The biaxial strain in the (001) plane is sought at which the volume per atom of GeO2 (rutile) reaches 9.43 Å³, within 0.02 Å³. This is answered by calculations with PBE+D3(BJ) in VASP. Available settings: -3.6, -2.4, -1.2 and 0 %. No other settings can be run.

A first run at −3.6 % gives 9.14 Å³.

The present value is too low. The side to search is set by a known relation: stretching a crystal usually gives it more volume. Accordingly −1.2 % is used. It yields 9.43 Å³.

The target of 9.43 Å³ is therefore reached within the tolerance. The search stops here.